The band gap of AgGaS2 (I-42d) should come to 2.54 eV (tolerance 0.04 eV). The thickness of a film with (110) faces is varied, and each setting is calculated with PBEsol in VASP. We can set up runs at 4, 6, 8 and 10 Å and at no other setting.

The first setting tried is 6 Å, which gives 1.82 eV. Too low so far, and one run does not show which way to go. A second run at 8 Å gives 1.75 eV. Since the value moved away from the target, 4 Å on the opposite side is tried: 2.52 eV. Target reached, and the search ends after three runs.